Using PET-OMAD-S in UPET, the maximum zone-centre phonon frequency without LO shift was calculated for one candidate at a time, to find which of 12 crystals of space group Pmmm that contain copper reaches 278.3 cm⁻¹, within 30.0 cm⁻¹.

For reference, here is the volume per atom of every candidate, taken from previous calculations.

| candidate | volume per atom (Å³) |
|---|---|
| TiTaCu2 | 14.06 |
| Al5Cu | 15.17 |
| ZnGaCu | 15.46 |
| Li3Cu3AsN | 19.56 |
| Ti2AlCu | 14.68 |
| AlGaCu | 15.91 |
| Cu3TeC | 14.83 |
| Ta2AlCu | 15.44 |
| CoCuAgSn | 14.43 |
| Na3Cu3AsN | 25.71 |
| Al3CuPtIr | 16.03 |
| GaCdCu | 17.56 |

For crystals of space group Pmmm that contain copper, previous calculations suggest a simple rule: where the volume per atom is larger, the maximum zone-centre phonon frequency without LO shift is mostly higher. The next candidate is picked accordingly.

1. A first calculation for Ti2AlCu yields a maximum zone-centre phonon frequency without LO shift of 332.4 cm⁻¹.
2. That is too high, so a crystal with a smaller volume per atom comes next: TiTaCu2, with a volume per atom of 14.06 Å³. It gives 255.1 cm⁻¹.

The search is finished: this is the crystal that was sought, found after two runs.